Tuning the minimum direct gap of KMgAs (P4/nmm) through the biaxial strain in the (100) plane

The question was which biaxial strain in the (100) plane brings the minimum direct gap of KMgAs (P4/nmm) to 1.34 eV, give or take 0.02 eV. I answered it with MS2 runs in GPAW. I didn't relax the structures with the method used here. They had been relaxed with PBE beforehand. We can only run it at -3, -1.5, 0, +1.5 and +3 %.

The starting point was 0 %, which gave 1.67 eV. The value was too high. With one point I didn't know the direction, so I tried -1.5 %. That gave 1.74 eV. The last step moved away from the target. Next was +3 %, in the other direction. That gave 1.34 eV. This lies within the tolerance of the target. The search took three runs.

Below is each run I described, in the same order.

```
strain (%)	minimum direct gap (eV)
0	1.67
-1.5	1.74
3	1.34
```